Which thickness of a film with (110) faces brings the mean nearest-neighbour distance of YScN2 (P4/mmm) to 2.293 Å, within 0.002 Å? Calculations with PET-OMat-S, done in UPET, settle this. Runs are possible only at 7.1, 11.8, 16.6 and 21.3 Å.

The first run, at 11.8 Å, gives 2.278 Å. The result lies below the target. A second run at 16.6 Å is needed to find the direction. It gives 2.294 Å. This lies within the tolerance. The search is complete after two runs.